**A target formation energy among crystals that contain magnesium**

Which of 9 crystals that contain magnesium has a formation energy of -1.06 eV/atom, to within 0.02 eV/atom? We calculate the formation energy with rMS-RPBEl in VASP 6.6.1, one candidate at a time.

We already have the mean nearest-neighbour distance for each candidate from previous calculations:

| candidate | structure | mean nearest-neighbour distance (Å) |
|---|---|---|
| MgHgS2 | P3m1 | 2.51 |
| MgSb2O6 | C2/m | 1.96 |
| MgSiSe3 | R-3 | 2.51 |
| Mg2SiGeSe6 | R3 | 2.52 |
| Mg2GeSnSe6 | R3 | 2.62 |
| MgGeSe3 | R-3 | 2.59 |
| Mg2TiGeSe6 | R3 | 2.59 |
| MgBi2O6 | C2/m | 2.06 |
| Mg2HfGeSe6 | R3 | 2.63 |

The choice is guided by what earlier results show for crystals that contain magnesium, namely that a larger mean nearest-neighbour distance mostly comes with a higher formation energy.

For the first candidate, Mg2SiGeSe6, the calculation gives -0.50 eV/atom.

That is too high, so next we take a crystal with a smaller mean nearest-neighbour distance: MgBi2O6, whose mean nearest-neighbour distance is 2.06 Å. It gives -0.91 eV/atom.

Too high. The next candidate, MgSb2O6, has a smaller mean nearest-neighbour distance (1.96 Å) and gives -1.45 eV/atom.

There is no match, then. According to both the search rule and the results in hand, the crystal we want ought to have a mean nearest-neighbour distance somewhere between 1.96 Å and 2.06 Å. None of the untried candidates lies between those values. Of everything computed, MgBi2O6 came closest, at -0.91 eV/atom.